## Searching single layers for a target ionisation energy

We want a crystal with an ionisation energy of 6.0 eV, give or take 0.1 eV, from a set of 10 single layers. Each candidate gets its own r2SCAN+D4 calculation in VASP. Earlier calculations give the band gap for each candidate:

| candidate | band gap (eV) |
|---|---|
| Tl2O | 1.2 |
| InTe | 1.9 |
| Na2O | 1.3 |
| Rb2O | 0.5 |
| CdCl2 | 4.7 |
| Sb2AsPS8 | 1.2 |
| As | 1.9 |
| Bi2Sb2Te3Se3 | 0.9 |
| Sb2S3 | 0.9 |
| GaSe | 2.5 |

In earlier results for single layers, the ionisation energy was mostly higher where the band gap was larger. This helps decide which candidate to try. For As, the first candidate, the calculation gives 5.7 eV. That is below the target. A crystal with a larger band gap should help, so GaSe (2.5 eV) is next, giving 6.1 eV. This crystal meets the target, and we stop.